The task is to find the pressure at which ZnHgTeS (R3m) has a lattice parameter c of 20.497 Å, to within 0.040 Å. The calculations use Stillinger-Weber in LAMMPS 22 Jul 2025. Calculations are available only at the following settings: 0, 2, 4, 6 and 8 GPa.

The first run, at 0 GPa, gives 20.702 Å.

Because pressure usually shortens the lattice parameters, a result that is too high tells us which side to search on. The next run uses 4 GPa and gives 20.261 Å.

A straight line through the last two runs reaches the target at about 1.9 GPa. The nearest available setting is 2 GPa, which gives 20.484 Å.

This is close enough to 20.497 Å to stop, after three runs in total.